To answer at which strain along [0001] under uniaxial stress the volume per atom of NaAlPt3 (P6/mmm) reaches 17.50 Å³ within 0.02 Å³, runs with PBE in VASP are carried out. Only the settings -2, -1, 0, +1 and +2 % were available for the runs.

With 0 % as the first setting, the result is 17.55 Å³. It is known that stretching a crystal usually gives it more volume. With the present value too high, the next run therefore uses -1 %, which yields 17.47 Å³. No setting reaches the target. The neighbouring settings -1 % and 0 % give results on either side of 17.50 Å³, but neither lies within the tolerance. The closer of the two is -1 %, with 17.47 Å³. A straight line between the two results reaches the target at about -0.6 %.